Matching a wanted density within crystals that contain nickel

The task is to pick out, from 17 crystals that contain nickel, one with a density of 5.3 g/cm³ within 0.2 g/cm³. The candidates are calculated singly with PBEsol in the unnamed code.

The table gives the known mean atomic mass of each candidate.

```
candidate	mean atomic mass (u)
NiPdSi4 (R-3m)	46.2
Ga4Ni (I4/mmm)	67.5
AlNi2W (Heusler)	82.1
CoNi6PtSi8 (Pm)	51.9
NiCuSn2 (P-3m1)	89.9
NiCu2Pd3Sn2 (Pmmm)	92.8
Ni2Pd2SiGe (P-6m2)	71.8
Ni3Cu3Se5S (P3m1)	66.1
Al4NiRu3 (Im-3m)	58.7
Al2CoNi (P2_1)	42.9
CoNi3SiGe3 (Pm)	60.1
MnFeNi5Pd (Immm)	63.8
TiNiSi2 (P4/mmm)	40.7
MnAlNi2 (Heusler)	49.8
Al3NiPtIr (P4mm)	87.8
Ni3Pd3Sn2 (Pmm2)	91.6
FeCoNi6 (P4/mmm)	58.4
```

Earlier results for crystals that contain nickel show that those with a higher mean atomic mass mostly have a higher density. We use this to guide the choice.

1. Our first calculation, for Ga4Ni, gives 6.8 g/cm³.
2. Too high. Going to a lower mean atomic mass, we tried CoNi6PtSi8 (51.9 u) and got 7.1 g/cm³.
3. The rule of thumb did not hold for CoNi6PtSi8, whose result is further from the target. Other factors besides the mean atomic mass play a part, so we keep going. To bring the value down to the target, we chose a crystal with a lower mean atomic mass, namely TiNiSi2 at 40.7 u. The result is 5.4 g/cm³.

This is the one we were looking for, found after three runs.